Matching a target minimum direct gap within films that contain aluminium

This search covers 13 films that contain aluminium. It looks for a minimum direct gap of 2.0 eV, within 0.1 eV. Each run is a PBEsol calculation in VASP 6.6.1 for a single candidate. Input data: the mean nearest-neighbour distance of each candidate, from earlier calculations.

| candidate | crystal structure | film | mean nearest-neighbour distance (Å) |
|---|---|---|---|
| Al2GaInP4(010) | Cm | 3.9 Å | 2.32 |
| Al2GaSb3(11-20) | – | 9 Å, Sb at the surface | 2.65 |
| NbAlO4(100) | C2/m | 17.4 Å | 1.86 |
| LaAlO3(11-20) | R-3c | 5.4 Å | 1.94 |
| AlN(11-20) | wurtzite | 4.7 Å | 1.83 |
| AlGa2N3(010) | Imm2 | 14.2 Å | 1.89 |
| AlGa3InP5(11-20) | R3m | 7.8 Å | 2.35 |
| AlGa2AsP2(100) | I-4m2 | 5.9 Å | 2.36 |
| AlGaAsN(11-20) | R3m | 3.5 Å | 1.97 |
| AlGa4P5(11-20) | R3m | 3.8 Å | 2.28 |
| AlInSbP(11-20) | R3m | 6.4 Å | 2.47 |
| AlCuO2(100) | Pna2_1 | 13.0 Å | 1.78 |
| Al6SbAsP4(010) | Cm | 11.9 Å | 2.38 |

Earlier results cover films that contain aluminium. Within this group, the minimum direct gap is mostly smaller when the mean nearest-neighbour distance is larger. This trend guides the next choice.

Run 1: AlGa3InP5(11-20). Result: 1.6 eV. The value lies below the target. So the next candidate should have a smaller mean nearest-neighbour distance. AlGa4P5(11-20) is chosen, at 2.28 Å. Its result is 2.0 eV. The condition is fulfilled by this crystal. No further candidates are examined.